At what biaxial strain in the (0001) plane does AlIn2Sb2As (P3m1) reach a volume per atom of 30.7 Å³, to within 0.1 Å³? Calculations with PBEsol in VASP 6.6.1 can settle this. The settings available are -1.2, 0, +1.2 and +2.4 %. No other values can be run.

The first run, at −1.2 %, gives 30.1 Å³.

The value so far is too low. Since stretching a crystal usually gives it more volume, the next setting to try is 0 %, and that gives 30.6 Å³. That is within the tolerance, so the search stops here.